The density is to be calculated, candidate by candidate, for 16 crystals of space group P2/m until one matches 8.74 g/cm³ within 0.20 g/cm³. All runs use r2SCAN+rVV10 in the unnamed plane-wave code. For all candidates, the mean atomic mass is available beforehand:

| candidate | mean atomic mass (u) |
|---|---|
| TaSnSe4 | 103 |
| Sc2PBrCl2 | 45 |
| PtWSe4 | 116 |
| CaPbI4 | 126 |
| VSnSe4 | 81 |
| MoSnS4 | 57 |
| ZrPtSe4 | 100 |
| TaPtTe4 | 148 |
| CrCuBr4 | 73 |
| TiSnS4 | 49 |
| PtSnS4 | 74 |
| ZrPdS4 | 54 |
| GeSnI2Br2 | 101 |
| CaMgCl4 | 34 |
| HfPtSe2S2 | 99 |
| As4Te4SeS | 92 |

Guided by earlier results for crystals of space group P2/m, in which the density is mostly higher where the mean atomic mass is higher, the search proceeds accordingly. First, ZrPdS4 is calculated, yielding 4.38 g/cm³. The value is too low. Next comes CaPbI4, with a higher mean atomic mass of 126 u, giving 5.05 g/cm³. This is too low, so a crystal with a higher mean atomic mass follows: TaPtTe4, with 148 u. It gives 8.87 g/cm³. No further candidates need to be examined, since this crystal meets the tolerance.